This search looks for a crystal with a net spin moment per atom of 1.625 μB, within 0.080 μB, among 17 films with (0001) faces that contain cobalt. Each candidate is calculated separately with PBE as implemented in VASP 6.6.1. The table below lists the mean nearest-neighbour distance of each candidate, taken from earlier calculations.

| candidate | crystal structure | film | mean nearest-neighbour distance (Å) |
|---|---|---|---|
| Co(0001) | hcp | 14.1 Å | 2.4437 |
| Ti2Co(0001) | – | 14 Å, Co at the surface | 2.5543 |
| Co3W(0001) | P6_3/mmc | 4.1 Å | 2.3902 |
| CoCu2(0001) | P-3m1 | 12.7 Å | 2.5201 |
| Al3Co2(0001) | – | 12 Å, Co at the surface | 2.4910 |
| Co5Ni2(0001) | – | 14 Å, Ni at the surface | 2.4617 |
| FeCo2(0001) | – | 12 Å, Co at the surface | 2.4803 |
| Co5Ag2(0001) | – | 14 Å, Ag at the surface | 2.4526 |
| Co3Ir(0001) | P6_3/mmc | 4.1 Å | 2.4585 |
| CoNiRe6(0001) | – | 9 Å, Co at the surface | 2.5891 |
| FeCoPt(0001) | – | 12 Å, Pt at the surface | 2.4964 |
| Fe4CoNi2(0001) | R-3m | 5.7 Å | 2.3361 |
| Fe3Co2(0001) | R-3m | 4.1 Å | 2.3017 |
| Co2Ir(0001) | – | 12 Å, Ir at the surface | 2.4720 |
| Co2Rh(0001) | – | 12 Å, Rh at the surface | 2.4750 |
| Co2Ag(0001) | – | 7 Å, Co at the surface | 2.7206 |
| Fe4Co(0001) | R-3m | 8.2 Å | 2.3744 |

The selection relies on a trend seen in earlier results for films with (0001) faces that contain cobalt: a larger mean nearest-neighbour distance mostly accompanies a smaller net spin moment per atom.

For the first candidate, CoNiRe6(0001), the net spin moment per atom comes out as 0.066 μB. As the result lies below the target, Fe4Co(0001) is chosen next for its smaller mean nearest-neighbour distance of 2.3744 Å. It yields 2.471 μB. A straight line through the last two results places the target at a mean nearest-neighbour distance of about 2.4499 Å. Of the remaining candidates, Co5Ag2(0001) comes closest, at 2.4526 Å, and gives 1.118 μB. The last two results, taken on a straight line, reach the target at a mean nearest-neighbour distance of approximately 2.4233 Å. The candidate closest to this value is Co(0001) (2.4437 Å), for which the result is 1.666 μB. With this result the target of 1.625 μB is met within the tolerance, and the search among the crystals ends here.